# Finding the strain along [0001] under uniaxial stress at which Sc2Ge2Te5 (P-3m1) has the wanted minimum direct gap

Using rev-vdW-DF2 in Quantum ESPRESSO, we search for the strain along [0001] under uniaxial stress that brings the minimum direct gap of Sc2Ge2Te5 (P-3m1) to 0.707 eV, accepting any result within 0.010 eV. Only the settings -3.6, -2.4, -1.2 and 0 % are available for runs.

Our first calculation was done at 0 %. It gives 0.762 eV. The first run already used the setting at the end of the range, and its value came out too high. Only settings on one side remain, so the next run used -2.4 %, which gave 0.639 eV. The last two runs define a straight line that crosses the target at about -1.1 %. At -1.2 %, the closest setting we can use, the result is 0.704 eV. That meets the target of 0.707 eV within the tolerance, which ends the search after three runs.

The runs described so far are summarised below, in the order in which we made them.

```
strain (%)  minimum direct gap (eV)
0                             0.762
-2.4                          0.639
-1.2                          0.704
```